The aim is to find the biaxial strain in the (11-20) plane for which FeNiGe (P6_3/mmc) has a density of 8.287 g/cm³, with a tolerance of 0.008 g/cm³. Each run is a calculation with PBE in GPAW 26.7.0. Results can be looked up for the settings 0, +0.8, +1.6 and +2.4 %, but not for any intermediate setting.

We start at 0 %, which gives 8.444 g/cm³. Given that the value is too high and that stretching a crystal usually lowers its density, the appropriate next setting is +0.8 %. It yields 8.417 g/cm³. The step helped but did not reach the target, so we continue in the same direction to +1.6 %. The result is 8.351 g/cm³. Drawing a straight line through the last two results, we expect the target at about +2.38 %. The run at +2.4 %, the nearest setting we can use, gives 8.282 g/cm³. Since this is within the tolerance, the search is complete.